### Selecting from films with (111) faces by surface energy

Target: a surface energy of 1.50 J/m², within 0.07 J/m². Candidates: 15 films with (111) faces. Method: PET-OMat-S in UPET 0.3.1, one candidate per run. Earlier calculations provide the following values of mean nearest-neighbour distance.

```
candidate   crystal structure    film  mean nearest-neighbour distance (Å)
Ti3Ag(111)         Cu3Au type   7.1 Å                                2.843
VPt3(111)          Cu3Au type   4.5 Å                                2.577
TiZn3(111)         Cu3Au type   4.5 Å                                2.608
Co3Ag(111)         Cu3Au type   8.5 Å                                2.470
CuAu3(111)         Cu3Au type   9.2 Å                                2.793
FePt3(111)         Cu3Au type   8.9 Å                                2.687
YPb3(111)          Cu3Au type  17.0 Å                                3.286
Cu(111)                   fcc  22.7 Å                                2.552
Li2Se(111)       antifluorite  17.2 Å                                2.579
FeCo3(111)         Cu3Au type   4.0 Å                                2.423
LiZn(111)               Fd-3m  14.2 Å                                2.613
MnNi3(111)         Cu3Au type   8.1 Å                                2.487
Co3Mo(111)         Cu3Au type   8.2 Å                                2.420
FePd3(111)         Cu3Au type   4.4 Å                                2.591
Ba2Si(111)       antifluorite  13.9 Å                                3.495
```

Earlier results for films with (111) faces show that a larger mean nearest-neighbour distance mostly goes with a lower surface energy. This guides the choice.

1. The first candidate is FeCo3(111). Its surface energy comes out at 2.14 J/m².
2. Too high, so a crystal with a larger mean nearest-neighbour distance is tried: CuAu3(111), at 2.793 Å, which gives 0.79 J/m².
3. Linear estimate: a mean nearest-neighbour distance of about 2.598 Å. Nearest remaining candidate: FePd3(111), at 2.591 Å. Result: 1.42 J/m².
4. The last two results suggest, by a linear estimate, a mean nearest-neighbour distance of about 2.565 Å. VPt3(111) is closest among those left, at 2.577 Å. It yields 1.47 J/m².

It meets the target within the tolerance. The search ends after four runs.